Identifying a crystal with a specified formation energy among crystals that contain zirconium

Calculations with MACE-MPA-0 in MACE were used to find which of 10 crystals that contain zirconium has a formation energy of -1.73 eV/atom, within 0.10 eV/atom. We calculated one candidate at a time.

Earlier calculations provide the mean nearest-neighbour distance for every candidate. These values are given in the following table.

```
candidate   structure  mean nearest-neighbour distance (Å)
CaLu2ZrCu4       R-3m                                2.821
ZrTaN2          P-6m2                                2.232
ZrAl2PbO6       I-42m                                2.026
Zr2SnPb3O9         Pm                                2.121
Zr4PtSi3           Pm                                2.604
ZrTiPb2O6        I4/m                                2.139
BaZrHfSnO6        I-4                                2.224
Zr2TiN3        I4/mmm                                2.200
Zr4Hf3Pb         Pmm2                                3.143
BaSrZrHfO6        I-4                                2.228
```

Among crystals that contain zirconium, a larger mean nearest-neighbour distance mostly goes with a higher formation energy, according to earlier results. We use this to guide the search.

For the first candidate, ZrAl2PbO6, the formation energy came out as -2.69 eV/atom. To raise the result, the next candidate needed a larger mean nearest-neighbour distance. ZrTaN2, with 2.232 Å, gave -1.42 eV/atom. A straight line through the last two results puts the target at a mean nearest-neighbour distance of about 2.182 Å. Of the remaining candidates, Zr2TiN3 comes nearest, at 2.200 Å, and it gave -1.70 eV/atom. It is therefore the crystal that was looked for. The search required three runs.